To find the pressure at which In3TeSeS (Cm) had a lattice parameter a of 19.84 Å, within 0.05 Å, a series of PBE+D3(BJ) calculations was run in the unnamed code. Runs were possible at 0, 1.5, 3 and 4.5 GPa and at no intermediate or further settings.

Starting at 0 GPa, the first result was 20.45 Å.

The value so far was too high. Since pressure usually shortens the lattice parameters, the next run used 3 GPa, which gave 19.74 Å.

The runs at 0 GPa and 3 GPa lay on either side of the target, so 1.5 GPa was tried next. The result was 20.01 Å.

The target of 19.84 Å lay between the results for 1.5 GPa and 3 GPa, which were neighbouring settings, but neither result was within the tolerance. The closer of the two was 3 GPa, with 19.74 Å. A straight line between the two results reached the target at about 2.4 GPa.